Calculations with LAK in VASP 6.6.1 were used to find at which pressure the lattice parameter b of AlGa6Sb7 (Imm2) came to 30.4286 Å, within 0.0500 Å. No runs were possible at settings other than 0, 1.5, 3 and 6 GPa.

A first run was made at 0 GPa, giving 30.9588 Å. At this point the result was too high. It is known that pressure usually shortens the lattice parameters, so the search moved to 3 GPa. This gave 30.4237 Å. This met the target within the tolerance. In all, two runs were made. By interpolation between the runs, the value would be exactly 30.4286 Å at about 2.97 GPa.